## Finding a target formation energy among crystals of space group P2_13

Goal: among 8 crystals of space group P2_13, one with a formation energy of −1.49 eV/atom, within 0.04 eV/atom. I run PBE+U in VASP 6.6.1 on the candidates one after the other.

The table below gives the mean atomic mass of each candidate, which I already had.

```
candidate  mean atomic mass (u)
RbMnBO3                    33.2
CsMnBO3                    41.1
TlFeGeO4                   56.7
EuIrP                     125.1
NaCrAlO4                   23.7
Cs3CrO3                    71.2
CoAgF4                     40.5
KCrGeO4                    32.5
```

Previous results for crystals of space group P2_13 link a higher mean atomic mass with a higher formation energy in most cases, and I choose the next candidate with that in mind.

Candidate 1 is CsMnBO3. Result: −2.41 eV/atom. The result is below the target, so I picked Cs3CrO3, with a higher mean atomic mass of 71.2 u. Result: −1.70 eV/atom. That falls short, so I went to a higher mean atomic mass with EuIrP (125.1 u): −1.02 eV/atom. Stopping the search. By the guiding rule and what I have computed, the mean atomic mass of the crystal I am after should sit between 71.2 u and 125.1 u. None of the remaining candidates lies there. Closest so far: Cs3CrO3, at −1.70 eV/atom.